Let's find a crystal among 11 crystals that contain aluminium whose effective electron mass is 0.34 mₑ, within 0.02 mₑ. We run VASP 6.6.1 with PBE+D3(BJ) on one candidate at a time. The geometry of each crystal comes from an earlier relaxation with PBE. Each candidate's minimum direct gap is already known from earlier calculations, and the table collects them:

```
candidate    structure  minimum direct gap (eV)
Al3PN2          Cmc2_1                     2.61
Al3SbAs2            Pm                     0.89
Al2Ga2InAs5         Cm                     0.48
AlAsO4          P3_221                     3.79
LuAl3O6            R-3                     4.74
LaAlO3            R-3c                     4.09
Al4AsP3            R3m                     2.25
AlNO4           P3_221                     5.42
AlInO3            C2/m                     2.44
Al3In2As5           C2                     0.81
Al2InP3           P3m1                     1.75
```

Earlier results for crystals that contain aluminium show that those with a larger minimum direct gap mostly have a larger effective electron mass, and we use this to guide the choice.

1. We begin with Al3In2As5. The calculation gives 0.06 mₑ.
2. This is below the target. The next crystal is Al3PN2, whose minimum direct gap of 2.61 eV is larger. It gives 0.39 mₑ.
3. Linearly, the last two results point to a minimum direct gap near 2.34 eV. The closest candidate still open is Al4AsP3 at 2.25 eV, which gives 0.33 mₑ.

That settles it: this is the crystal we were looking for, found after three runs.